We look for the share of Ge replaced by Si that brings the lattice parameter c of Ge3Sn3N8 (Imm2) to 8.404 Å, with a tolerance of 0.010 Å, using PBEsol calculations in the unnamed code. The set of available settings is limited to 0, 33.3, 66.7 and 100 %.

We start at 33.3 %, which gives 8.567 Å.

This lies above the target, and one point alone does not tell us which way to move. At 0 % we obtain 8.648 Å.

This was the wrong direction. A run at 100 %, on the other side, yields 8.402 Å.

This is within the tolerance, so the search stops here.

If we interpolate between the runs, exactly 8.404 Å corresponds to about 99.2 %.